Biaxial strain in the (001) plane and the mean nearest-neighbour distance of AlInCu2O4 (C2/m)

The task is to find the biaxial strain in the (001) plane at which the mean nearest-neighbour distance of AlInCu2O4 (C2/m) reaches 1.922 Å, within 0.001 Å. SevenNet-0 calculations in SevenNet provide the answer. The setup permits calculations at -1, -0.5, 0, +0.5 and +1 % and at no other settings.

The search begins at 0 %, which gives 1.911 Å. The current result is too low, and stretching a crystal usually moves its atoms apart. The search therefore tries +1 % next and obtains 1.921 Å. That meets the target of 1.922 Å within the tolerance, and the search stops.